Let me now determine at which share of Te replaced by Se the mean nearest-neighbour distance of Te (P3_121) equals 2.471 Å to within 0.010 Å. I calculate it with PBE+D3(BJ), running the unnamed code. The runs I have available cover 0, 8.3, 41.7, 75 and 100 % and nothing in between.

My first calculation is at 0 %. It gives 2.907 Å. My first run used a setting at one end of the range, and the value came out too high. That leaves settings on one side only, so I try 41.7 % next, which gives 2.644 Å. From a straight line through the two latest points I estimate about 69.1 %. So I run at 75 %, the nearest setting available, and find 2.509 Å. Right direction, too small a step. Moving on to 100 %, I find 2.440 Å. The target 2.471 Å lies between the results for 75 % and 100 %, which are neighbouring settings, but neither is close enough. The nearer of the two is 100 %, with 2.440 Å. A straight line between them would reach the target at about 88.8 %.